The share of Br replaced by Te at which the gap between filled and empty levels of BiBr3 (P-31m) reaches 2.981 eV, within 0.100 eV, is determined from r2SCAN+rVV10 calculations performed with VASP 6.6.1. Structural relaxation was performed separately, using PBE+D3(BJ), before the properties were computed. Calculations were restricted to 0, 5.56, 8.33 and 16.67 %.

The search is started at 8.33 %, where 0.966 eV is obtained.

Since the value is too low and its dependence on the setting is not yet known, a run at 0 % is added, giving 2.914 eV. This result is within the tolerance, so the search was concluded.